It is to be determined at which thickness of a film with (11-20) faces a minimum direct gap of 1.4 eV ± 0.1 eV is obtained for CdTe (wurtzite). PBE calculations are run in VASP 6.6.1 for this. Only the settings 4.7, 7, 9.3 and 11.6 Å can be used for the runs.

First, 9.3 Å is tried. This gives 1.6 eV. The value is too high. Since the direction is not yet known, 7 Å is tried next, and 1.8 eV is obtained. The search is turned around to 11.6 Å, on the other side. This gives 1.4 eV. The result lies close enough to the target, and no further runs are needed. In total, three runs were made.